Finding the pressure that gives Cu3Ag3Sn2 (Pmm2) its wanted density

For Cu3Ag3Sn2 (Pmm2), we search for the pressure that brings the density to 9.389 g/cm³, within 0.040 g/cm³. Each run uses MACE-MPA-0 in MACE. Only the settings 0, 2.5, 5 and 10 GPa are available for a run, and the search stays within them.

The search begins at 0 GPa, which gives 9.145 g/cm³. The current result is too low. Since pressure raises the density, the next run moves to 5 GPa, which gives 9.646 g/cm³. Drawing a straight line through the last two results, we expect the target at about 2.4 GPa. The closest setting we can use is 2.5 GPa, which yields 9.416 g/cm³. The result falls within the tolerance, which completes the search.